### Finding the pressure that gives SiC (R3m) the wanted volume per atom

The task is to find the pressure that brings the volume per atom of SiC (R3m) to 9.5 Å³, within 0.1 Å³, using Tersoff in LAMMPS. Here the choice is fixed in advance: a run is possible at 0, 4, 8 and 16 GPa and at no other setting.

Starting with 0 GPa, the result is 10.1 Å³. Here is the reasoning. The value is too high, and pressure lowers the volume per atom. Following that, we pick 8 GPa and get 9.8 Å³. From a linear estimate based on the last two runs, the target should be near 16.0 GPa, so the next run is at 16 GPa, the nearest available, giving 9.5 Å³. Close enough to 9.5 Å³, and the search ends after three runs.